For HfO2 (P4_2/nmc), the share of Hf replaced by Sn is to be found at which the band gap equals 4.68 eV within 0.20 eV. Runs are made with optB86b-vdW in VASP 6.6.1. The available settings are restricted to 0, 25, 50, 75 and 100 %.

At 50 %, a value of 3.01 eV is obtained. This is too low. Since one run does not show which direction to take, a second run is made at 75 %, giving 1.73 eV. A linear estimate from the last two results places the target near 17 %. The closest setting available is 25 %, which yields 3.61 eV. Since the target was approached but not reached, the search is continued to 0 %, where 4.64 eV is obtained. With this result inside the tolerance, the search is complete after four runs.